**Candidates from crystals that contain chlorine with a prescribed effective electron mass**

This section describes a search among 8 crystals that contain chlorine for an effective electron mass of 0.33 mₑ (tolerance 0.01 mₑ). Candidates were calculated sequentially with PBE+D3 in VASP.

The table below gives the band gap of each candidate, taken from earlier calculations.

```
candidate	band gap (eV)
CdCl2 (R-3m)	3.40
Na3ClO (Pm-3m)	2.12
Cs2BaPbCl6 (P4/mmm)	2.79
Cd3Br2Cl2F2 (Fmmm)	2.21
K2BrCl (P4/mmm)	4.62
Cs2Sn2Br3Cl3 (P4mm)	0.54
Cs2Sn2Br3Cl3 (Pmmm)	0.51
AgCl (rock salt)	0.91
```

Previous results for crystals that contain chlorine show a general tendency for the effective electron mass to be larger when the band gap is larger, and candidates were chosen with this in mind.

1. We began with K2BrCl, obtaining an effective electron mass of 0.42 mₑ.
2. This is too high, so a crystal with a smaller band gap was chosen next: CdCl2, with a band gap of 3.40 eV. It gives 0.38 mₑ.
3. Joining the last two points by a straight line suggests a band gap of roughly 1.87 eV. We therefore calculated Na3ClO (2.12 eV), the closest of those left, obtaining 0.36 mₑ.
4. The value lies above the target. The next candidate, AgCl, has a smaller band gap of 0.91 eV and yields 0.27 mₑ.

Although the rule guiding the search, combined with the results of four runs, indicates that the desired crystal should have a band gap of between 0.91 eV and 2.12 eV, none of the candidates still to be tried lies in that range, and the search therefore ends here. The value closest to the target of 0.33 mₑ was 0.36 mₑ, for Na3ClO.